## Effective electron mass as the selection criterion among crystals that contain yttrium

Among 9 crystals that contain yttrium, one with an effective electron mass of 0.393 mₑ, within 0.030 mₑ, was sought. Candidates were calculated one after another with LDA in VASP.

Values of band gap for all candidates were available from earlier calculations and are tabulated below.

```json
[
  {"candidate": "YScAl2O6", "structure": "P-3m1", "band gap (eV)": 4.03},
  {"candidate": "LaYCu2O4", "structure": "P2/m", "band gap (eV)": 2.20},
  {"candidate": "Y3Al5N8", "structure": "Cmm2", "band gap (eV)": 1.03},
  {"candidate": "Y2Al3GaN6", "structure": "P3m1", "band gap (eV)": 0.51},
  {"candidate": "LaYO3", "structure": "P3m1", "band gap (eV)": 3.98},
  {"candidate": "YSc2InN4", "structure": "Pmm2", "band gap (eV)": 0.61},
  {"candidate": "LaYSc2O6", "structure": "Cm", "band gap (eV)": 3.17},
  {"candidate": "YInAg2Se4", "structure": "I-4", "band gap (eV)": 0.94},
  {"candidate": "Y2Sc4InN7", "structure": "Cm", "band gap (eV)": 0.40}
]
```

Earlier data on crystals that contain yttrium linked a larger band gap with a larger effective electron mass in most cases. This relation, limited to crystals that contain yttrium, directed the search.

The first candidate was LaYO3, with a calculated effective electron mass of 0.964 mₑ. Too high. A smaller band gap was sought, and LaYCu2O4, at 2.20 eV, gave 0.634 mₑ. From the last two points, a straight line gave about 0.90 eV for the band gap at the target. YInAg2Se4, with 0.94 eV, was nearest among those left and gave 0.181 mₑ. The result lay below the target. The next candidate, Y3Al5N8, had a larger band gap (1.03 eV) and gave 0.412 mₑ. With this result inside the tolerance, the crystal was identified and no further candidates were examined. The search used four runs.